### Finding the biaxial strain in the (001) plane that gives GeO2 (rutile) a chosen volume per atom

Calculations with MACE-MPA-0 in MACE seek the biaxial strain in the (001) plane at which the volume per atom of GeO2 (rutile) equals 10.06 Å³, within 0.02 Å³. Runs can be made at 0, +0.8, +1.6 and +2.4 % only.

The first run is made at 0 %. The result is 9.73 Å³. The result so far was too low. Since stretching a crystal usually gives it more volume, the next run used +0.8 %. It gave 9.84 Å³. A straight line through the last two runs reaches the target at about +2.40 %. The nearest available setting is +2.4 %. It gives 10.06 Å³. This is within the tolerance, and the search ended.

The table below lists all runs described above, in the order in which they were made.

| strain (%) | volume per atom (Å³) |
|---|---|
| 0 | 9.73 |
| 0.8 | 9.84 |
| 2.4 | 10.06 |